### Share of Ti replaced by Hf as a control parameter for the Debye temperature of TiN (rock salt)

At which share of Ti replaced by Hf does the Debye temperature of TiN (rock salt) reach 970 K, within 20 K? This section answers the question with LDA calculations in the unnamed plane-wave code. Calculations are available only at 0, 25, 50, 75 and 100 %.

At 75 %, the starting point, the value is 579 K.

The result lies below the target. To find out which way to move, a second run is made at 25 %, giving 770 K.

The result approached the target but did not reach it. A further step to 0 % gives 979 K.

The value falls within the tolerance, which ends the search after three runs.

By interpolation between the runs, the setting for exactly 970 K is about 1.1 %.